At what biaxial strain in the (001) plane does CaHfNi2C2 (P-4m2) have a density of states near the Fermi level of 0.403 states/eV per atom, within 0.005 states/eV per atom? LDA runs in the unnamed code are used to find out. Runs are possible only at -3, -2, -1 and 0 %.

The first run, at 0 %, gives 0.468 states/eV per atom. Already at an end of the range, the first run gave a value that is too high. That leaves settings on one side only. Next is −2 %, which gives 0.400 states/eV per atom. Here the search ends, since the result is within the tolerance.